The task is to tune the strain along [0001] under uniaxial stress for InP (wurtzite) until its minimum direct gap is 0.36 eV, give or take 0.01 eV. Each run is a WC calculation in Elk 10.4.9. The crystal structures were relaxed beforehand with r2SCAN. The available settings are -1, 0, +1 and +2 %. No other values can be run.

First run: 0 %. Result: 0.51 eV. That is above the target. A single run cannot tell the direction, so we also try +2 %. It gives 0.36 eV. This meets the target of 0.36 eV. The search took two runs.